We want the strain along [001] under uniaxial stress at which Ge (diamond) has a maximum zone-centre phonon frequency without LO shift of 272.4 cm⁻¹, to within 0.5 cm⁻¹, and we find it with PBE calculations in CP2K 2026.2. Runs are possible at -2, -1, 0, +1 and +2 %, and at no other settings.

We start at 0 % and get 270.9 cm⁻¹. It is too low so far, but one run alone cannot tell us which way to move. A second run at +1 % gives 269.6 cm⁻¹. On a straight line through the last two points, the target sits at about -1.2 %. The closest setting available is -1 %, with a result of 273.3 cm⁻¹. Neither -1 % nor 0 % works. These neighbouring settings give results on either side of the target of 272.4 cm⁻¹, but both fall outside the tolerance. The best we can do is -1 %, which gives 273.3 cm⁻¹, while a straight line between the two results crosses the target at about -0.6 %.